A search among crystals that contain tellurium for a prescribed band gap

The aim is to identify, from 15 crystals that contain tellurium, a crystal whose band gap equals 0.786 eV with a tolerance of 0.100 eV. Candidates are calculated one after another with HSE06 in the unnamed plane-wave code. The crystal structures had previously been relaxed with r2SCAN.

The mean atomic mass, already known for every candidate, is listed below.

| candidate | mean atomic mass (u) |
|---|---|
| ZnHg5Te6 (I222) | 152.83 |
| Hg4Te2SeS (P4/mmm) | 146.07 |
| Cd3TeS2 (P3m1) | 88.16 |
| HgSn2Pb3Te6 (C2/m) | 152.10 |
| MgGe2TeO6 (Fm-3m) | 39.32 |
| ZnCdTe2 (P3m1) | 108.25 |
| Ag2SnTe3 (Cmc2_1) | 119.54 |
| GeSnTe2 (C2/m) | 111.63 |
| Ca2MgTe3 (Cc) | 81.21 |
| Ga2TeS2 (I4_1md) | 66.23 |
| Zn2Cd3Te5 (R3m) | 110.60 |
| Ga2TlCuTe4 (I-42m) | 114.72 |
| Hg3TeS2 (P3m1) | 132.25 |
| CdAg2SiTe4 (I-42m) | 108.33 |
| CuPb2TeO6 (I4/m) | 70.15 |

Among crystals that contain tellurium, previous calculations show that a higher mean atomic mass generally accompanies a smaller band gap. The selection is informed by this correlation.

1. The search starts with Hg4Te2SeS, yielding 0.000 eV.
2. With the value too low, a lower mean atomic mass is sought, and Hg3TeS2 (132.25 u) is selected. It returns 0.000 eV.
3. The result is below the target, so GeSnTe2, with a lower mean atomic mass of 111.63 u, is calculated next and gives 0.422 eV.
4. A linear estimate from the last two results suggests that the target corresponds to a mean atomic mass near 93.84 u. The nearest remaining candidate is Cd3TeS2, with 88.16 u, which yields 0.759 eV.

The result agrees with 0.786 eV within the tolerance, so this crystal is the one sought.